### Screening films with (010) faces for electron affinity

Exercise: which of 10 films with (010) faces has an electron affinity of 1.88 eV, within 0.07 eV? The electron affinity is calculated one candidate at a time with r2SCAN in VASP. All structures had been relaxed with PBE before these calculations were made.

For each candidate, the band gap from earlier calculations is:

```
candidate,crystal structure,film,band gap (eV)
SrCO3(010),Pnma,10.3 Å,4.5
Pb6SeS5(010),C2/m,12.8 Å,1.4
Pb3TeSe2(010),C2/m,20.2 Å,0.6
BiSI(010),Pnma,4.2 Å,2.2
GeSnTeS(010),Cm,8.4 Å,1.0
BaI2(010),Pnma,8.2 Å,4.2
SnS(010),Pnma,8.1 Å,1.3
TiSiO4(010),Cmmm,9.5 Å,0.9
AlH3(010),Pnnm,3.7 Å,3.9
Sb4Te5Se(010),C2/m,4.2 Å,1.6
```

For films with (010) faces, earlier results indicate that the electron affinity is mostly smaller where the band gap is larger. The choice of candidates follows this trend. We begin with Sb4Te5Se(010) and obtain 3.55 eV. The value exceeds the target, so the choice moves to a larger band gap. AlH3(010) (3.9 eV) gives 2.69 eV. This result is too high. A crystal with a larger band gap is tried next. That is SrCO3(010), with a band gap of 4.5 eV. It gives 1.85 eV. Since this agrees with the target 1.88 eV, the crystal sought has been found.